Candidates from crystals of space group P3m1 with a required minimum direct gap

Among 13 crystals of space group P3m1, one with a minimum direct gap of 2.0 eV (tolerance 0.1 eV) is sought. Candidates are calculated one after the other with r2SCAN in GPAW 26.7.0. These calculations start from structures that had previously been relaxed with PBE. Each candidate's mean atomic mass, which is known beforehand, is given below.

| candidate | mean atomic mass (u) |
|---|---|
| ScCuS2 | 43.16 |
| SiSn | 73.40 |
| Al3GaB2N6 | 21.36 |
| ZnSnSeS | 73.78 |
| Ga3AsP2 | 57.67 |
| K2Mg2SbP | 46.59 |
| ZnCdHgTe3 | 126.86 |
| AlInBN3 | 32.44 |
| Al2AsP | 39.96 |
| AlGa3Sb4 | 90.40 |
| Cd3Se2S | 87.87 |
| GaIn2As2P | 80.03 |
| MgHgS2 | 72.25 |

The choice of candidates is guided by earlier results for crystals of space group P3m1, in which a higher mean atomic mass mostly came with a smaller minimum direct gap. The search begins with K2Mg2SbP. Its calculated minimum direct gap is 0.4 eV. This is too low, so a crystal with a lower mean atomic mass is next: Al3GaB2N6, whose mean atomic mass is 21.36 u. It gives 4.1 eV. From a linear estimate through the last two results, the target lies near a mean atomic mass of 35.68 u. The closest remaining candidate is AlInBN3, at 32.44 u, which gives 1.2 eV. Taken together, the results and the search rule indicate that the wanted crystal should have a mean atomic mass in the range from 21.36 u to 32.44 u. None of the untried candidates has a mean atomic mass in this range, so the search stops here. Of all crystals computed, AlInBN3 came closest, with 1.2 eV.